The target here is a lattice parameter a of 2.6183 Å for Co2Ir (P3m1), accepted within 0.0009 Å. Runs at different values of the pressure are calculated with SevenNet-0 in SevenNet until one meets it. Runs are available only at the following settings: 0, 1.5, 3 and 6 GPa.

The search starts at 1.5 GPa, where the result is 2.6312 Å. A result that is too high can be corrected with a known relation, namely that pressure usually shortens the lattice parameters. Following it, the search continues at 6 GPa, which gives 2.6178 Å. With this result inside the tolerance, the workflow stops, having used two runs in total. If the results are interpolated, the setting for exactly 2.6183 Å comes out at about 5.83 GPa.